# Finding the thickness of a film with (110) faces at which CdSiP2 (I-42d) reaches a target ionisation energy

At which thickness of a film with (110) faces does the ionisation energy of CdSiP2 (I-42d) reach 5.669 eV, within 0.005 eV? We answer this with r2SCAN+D4 calculations in the unnamed code. The structures used here come from an earlier relaxation with HSE06. The available runs cover 6, 10, 14 and 18 Å, and no other settings.

Starting at 6 Å, we obtain 5.506 eV. Our first run sat at the end of the range of settings, and its value came out too low. Only settings on one side remain, so we try 14 Å next, which gives 5.670 eV. The result is within the tolerance, and the search is finished after two runs.